Which of 10 crystals that contain titanium has a maximum zone-centre phonon frequency without LO shift of 600.7 cm⁻¹, to within 20.0 cm⁻¹? Calculations with MACE-MPA-0 in MACE 0.3.16, one candidate at a time, answer this.

Earlier calculations provide the mean nearest-neighbour distance for every candidate, shown here.

```
candidate,structure,mean nearest-neighbour distance (Å)
TiVC,P4/nmm,2.03
Sr2ZrTiO6,Fm-3m,2.16
TiTaW2,P4/mmm,2.78
TiTaRu4,F-43m,2.68
HfTiNbN3,Imm2,2.18
Ba3Ti2SnO9,Cmmm,2.17
ZrTiGe2O6,Pmm2,1.97
TiCo6SiGe5,P6mm,2.43
LaTiBi2O6,P3m1,2.25
ZrTi2NbO8,I-4m2,1.86
```

Among crystals that contain titanium, a larger mean nearest-neighbour distance has mostly gone with a lower maximum zone-centre phonon frequency without LO shift in earlier results. We use this to choose the next candidate. The first candidate is TiTaRu4, and its maximum zone-centre phonon frequency without LO shift comes out as 331.4 cm⁻¹. The value falls short of the target, which points to a smaller mean nearest-neighbour distance. The next candidate is LaTiBi2O6, with 2.25 Å, giving 600.0 cm⁻¹. This crystal is the one sought, which ends the search after two runs.